Finding a crystal with a given formation energy among crystals of space group P3m1 that contain carbon

Using GPAW 26.7.0 with PBE, the formation energy was computed candidate by candidate to find which of 14 crystals of space group P3m1 that contain carbon comes to 0.53 eV/atom within 0.05 eV/atom. Each candidate's volume per atom has been obtained in earlier calculations. The values are summarised in the following table.

| candidate | volume per atom (Å³) |
|---|---|
| NbWC | 13.30 |
| Si2GeC3 | 11.14 |
| Si5Ge3PbC3 | 17.27 |
| ZrTa4WC6 | 11.35 |
| TaC | 14.06 |
| TiNbC | 13.57 |
| TiNb3SiC3 | 12.36 |
| Sn3C | 24.32 |
| ZrSi3C4 | 11.92 |
| Si2GeSnC2 | 15.84 |
| Ta2V3CN4 | 9.79 |
| Si5GeC6 | 10.85 |
| Nb2WCN2 | 10.79 |
| NbW2Mo3C6 | 10.60 |

For crystals of space group P3m1 that contain carbon, earlier results indicate that the formation energy is mostly higher where the volume per atom is larger. This relation was used to choose candidates. The search opens with NbW2Mo3C6, whose formation energy comes out at -0.20 eV/atom. Below target. Next is Si5Ge3PbC3, chosen for its larger volume per atom (17.27 Å³), with the result 0.49 eV/atom. Hence this crystal is the one being looked for, and no further candidates need to be examined.